The task is to find the thickness of a film with (010) faces at which the electron affinity of ZnCd3Te4 (Cm) reaches 3.401 eV, within 0.030 eV. We answer it with PBEsol calculations in CP2K 2026.2. Here the available settings are 4.5, 6.8, 9 and 11.3 Å, and results exist for no others.

The search opens with a run at 4.5 Å, which gives 2.932 eV.

We started at one end of the available settings, and the value there is too low. Only the settings on the opposite side can help, so the next run uses 6.8 Å and yields 3.390 eV. This meets the target of 3.401 eV within the tolerance, which ends the search.